Task: tune the strain along [001] under uniaxial stress until ZrHf3O8 (I-42m) has a density of 9.31 g/cm³, within 0.02 g/cm³. All runs are MACE-MPA-0 in MACE. The available settings are limited to -2, -1, 0, +1 and +2 %, and the answer must be sought among these.

First run at +1 %: 9.08 g/cm³. The value so far is too low. Since stretching a crystal usually lowers its density, the next run uses -1 %, which gives 9.23 g/cm³.

A straight line through the last two runs hits the target at about -2.1 %. The nearest available setting is -2 %, which gives 9.31 g/cm³. That meets the target: -2 % gives 9.31 g/cm³, after three runs.

The table below collects the runs above, oldest first.

| strain (%) | density (g/cm³) |
|---|---|
| 1 | 9.08 |
| -1 | 9.23 |
| -2 | 9.31 |